Suppose we want the band gap of ZnS (P6_3mc) to be 3.351 eV, within 0.020 eV. At which pressure does this happen? We find out through calculations with HSE06, run in the unnamed code. Only 0, 1.5, 3 and 4.5 GPa are available as settings for the runs, and any answer must be chosen from among them.

We begin with a first run at 0 GPa, which gives 3.315 eV. Since the first run sat at the edge of the available settings and its value was too low, all remaining candidates lie on one side. Of these, 1.5 GPa comes next, and it gives 3.407 eV. The target 3.351 eV lies between the results for 0 GPa and 1.5 GPa, which are neighbouring settings, yet neither result falls within the tolerance. The closer of the two is 0 GPa, with 3.315 eV. A straight line between the two results would reach the target at about 0.6 GPa.